## Search among crystals that contain oxygen for a given effective electron mass

The task is to find, among 11 crystals that contain oxygen, one whose effective electron mass is 1.0 mₑ within 0.1 mₑ. Calculations use PBE in the unnamed code, one crystal at a time.

Earlier calculations give the following band gap for the candidates.

| candidate | structure | band gap (eV) |
|---|---|---|
| NaLiNbSbO6 | R3 | 2.6 |
| Li2TaPO6 | R3 | 3.6 |
| KLaTi2O6 | Pmm2 | 2.2 |
| SiGe3Sn4O16 | Imm2 | 1.0 |
| Be3CdO4 | I-42m | 3.0 |
| Ca2GaSbO6 | P4/mmm | 1.0 |
| KSbO3 | R-3 | 2.7 |
| SrCaZr2O6 | P4/mmm | 3.3 |
| BaSrHf2O6 | Cmmm | 3.6 |
| SrCaHf2O6 | P4/mmm | 3.7 |
| La2Zr2O7 | Fd-3m | 4.0 |

Among crystals that contain oxygen, a larger band gap has mostly gone with a larger effective electron mass in earlier results, and the choice follows this.

Calculated first, Ca2GaSbO6 has an effective electron mass of 0.2 mₑ. The result falls short, so the search moves to a larger band gap: SrCaZr2O6 (3.3 eV) yields 0.5 mₑ. That is too low, so a crystal with a larger band gap is next: La2Zr2O7, at 4.0 eV. It gives 1.1 mₑ. That matches the target of 1.0 mₑ, so this is the crystal sought. The search ends after three runs.